The aim here is a lattice parameter b of 16.919 Å for AlGa3In2As6 (C2), accurate to 0.040 Å, and the setting to vary is the share of As replaced by P. All runs use PBE in VASP 6.6.1. We should keep in mind that runs can only be made at the following settings: 0, 16.7, 50, 83.3 and 100 %.

The first calculation is done at 16.7 %. It gives 17.487 Å. We are too high, but one run does not show which direction lowers the value. A second run at 0 % gives 17.610 Å.

If we draw a straight line through the last two points, it meets the target near 94 %. We take 100 %, the closest setting we have, and obtain 16.900 Å. That lies within the tolerance of the target, so the search ends here.